Matching a wanted band gap within crystals that contain aluminium

Which of these 16 crystals that contain aluminium comes to a band gap of 1.345 eV, within 0.100 eV? Each is calculated in turn with PBE+D3(BJ) using CP2K. The geometries come from an earlier relaxation with PBE.

Below, the mean atomic mass is listed for each candidate. These values are already known.

| candidate | structure | mean atomic mass (u) |
|---|---|---|
| Ba2AlSb | Amm2 | 105.9 |
| AlIn3B2P6 | Cm | 48.2 |
| Al3In2As3P2 | R3m | 59.7 |
| InAlN2 | Pmn2_1 | 42.5 |
| Al4GaP5 | R3m | 33.3 |
| AlIn2Sb2As | Pm | 95.8 |
| Al3In2Sb4As | R3m | 87.3 |
| Al8GaInP10 | Cm | 35.5 |
| Li4AlGa2InO8 | C2 | 27.3 |
| AlGaIn2Sb4 | Pm | 101.7 |
| Al3Ga2As2P3 | R3m | 46.3 |
| Al5As2P3 | R3m | 37.8 |
| SrAl2Si2 | P-3m1 | 39.6 |
| Al2O3 | C2/m | 20.4 |
| Al2Cu | P4/mmm | 39.2 |
| AlGaO3 | R-3 | 28.9 |

Among crystals that contain aluminium, a higher mean atomic mass has mostly gone with a smaller band gap in earlier results, and the search uses this.

First comes SrAl2Si2, whose band gap is 0.000 eV. Since the value falls short of the target, Al2O3 follows, with a lower mean atomic mass of 20.4 u. It yields 4.478 eV. A straight line through the last two results puts the target at a mean atomic mass of about 33.8 u. Of the remaining candidates, Al4GaP5 comes nearest, with 33.3 u, and it gives 1.593 eV. The last two results, joined by a straight line, reach the target at a mean atomic mass of about 34.4 u. Next comes Al8GaInP10, the closest left at 35.5 u, which gives 1.556 eV. The result is above the target. We turn to Al2Cu, whose mean atomic mass is higher at 39.2 u, and obtain 0.000 eV. To raise the result, we choose Al5As2P3, whose mean atomic mass of 37.8 u is lower. The calculation gives 1.408 eV. Its value matches the target of 1.345 eV within the tolerance, so this is the crystal the search looked for.